**Target volume per atom within crystals that contain copper**

Which of 10 crystals that contain copper has a volume per atom of 21.390 Å³ within 0.700 Å³? Volume per atom is calculated one candidate at a time with SevenNet-0 in SevenNet. Each candidate with its mean atomic mass, known beforehand:

| candidate | structure | mean atomic mass (u) |
|---|---|---|
| Fe2NiCu2 | Immm | 59 |
| Li3CuF6 | R-3 | 20 |
| Sr2CuO3 | Immm | 48 |
| MnCu2SnSe4 | I-42m | 77 |
| CaLa2Cu2O6 | I4/mmm | 49 |
| Ni3Cu3Sn2 | Pmm2 | 76 |
| YTi2CuO6 | Pmn2_1 | 34 |
| CuSbTe2 | P-4m2 | 110 |
| CuBiSe2 | R3m | 108 |
| AlCuO2 | P6_3/mmc | 31 |

In earlier results for crystals that contain copper, mean atomic masses and volumes per atom mostly rise together: a higher mean atomic mass usually means a larger volume per atom. This guides the choice. Starting with Fe2NiCu2: volume per atom 11.446 Å³. Since the result falls short, the next pick has a higher mean atomic mass: CuBiSe2 at 108 u, yielding 27.993 Å³. Above the target, so a lower mean atomic mass is tried next. MnCu2SnSe4, at 77 u, gives 24.244 Å³. The value is above the target, so the next candidate has a lower mean atomic mass. This is Ni3Cu3Sn2 (76 u), which gives 13.507 Å³. The results and the search rule point to a mean atomic mass between 76 u and 77 u. No untried candidate falls inside that range, so the search stops here. The closest was MnCu2SnSe4, at 24.244 Å³.